Search for the biaxial strain in the (0001) plane at which NbN (NiAs type) reaches a set volume per atom

Aim: the biaxial strain in the (0001) plane that brings the volume per atom of NbN (NiAs type) to 10.98 Å³, within 0.02 Å³. Method: r2SCAN in VASP 6.6.1. My calculations are restricted to the settings 0, +1, +2 and +3 %, so I cannot evaluate any value in between.

The first run, at 0 %, gives 10.65 Å³. The last run left the value too low. Given that stretching a crystal usually gives it more volume, the next setting should be +1 %. With it I get 10.81 Å³. I estimate the target at about +2.1 % with a straight line through the previous two runs. Running at +2 %, the nearest setting, I obtain 10.98 Å³. That meets the target of 10.98 Å³ within the tolerance, and the search ends after three runs.

The table below lists all runs described above, in the order in which I made them.

| strain (%) | volume per atom (Å³) |
|---|---|
| 0 | 10.65 |
| 1 | 10.81 |
| 2 | 10.98 |